### Candidates among crystals that contain silicon with a prescribed effective electron mass

Among 8 crystals that contain silicon, a crystal with an effective electron mass of 0.45 mₑ, within 0.01 mₑ, is sought. Calculations with revPBE in SIESTA are carried out for one candidate after another. The crystal structures had been relaxed with r2SCAN before these calculations.

The band gap of each candidate, known from earlier calculations, is listed in the following table.

| candidate | structure | band gap (eV) |
|---|---|---|
| SiGeO4 | C222_1 | 4.58 |
| Si5Ge7N16 | P1 | 3.56 |
| Na2ZnSiO4 | Pc | 3.61 |
| SiO2 | P4_12_12 | 5.99 |
| SiGe3O8 | C2 | 3.97 |
| Si5Ge7P16 | P1 | 0.39 |
| Si3GeO8 | C2 | 5.04 |
| Si9C | I-4 | 0.79 |

For crystals that contain silicon, earlier results indicate that the band gap and the effective electron mass mostly rise together. Candidates were therefore chosen on this basis. First, Si3GeO8 is calculated, giving an effective electron mass of 0.66 mₑ. With the result too high, Si9C is taken next, as its band gap of 0.79 eV is smaller. It gives 0.27 mₑ. Since the value is too low, a candidate with a larger band gap is chosen. Si5Ge7N16 (3.56 eV) gives 0.45 mₑ. The target 0.45 mₑ is thereby met, so this crystal was taken as the one looked for.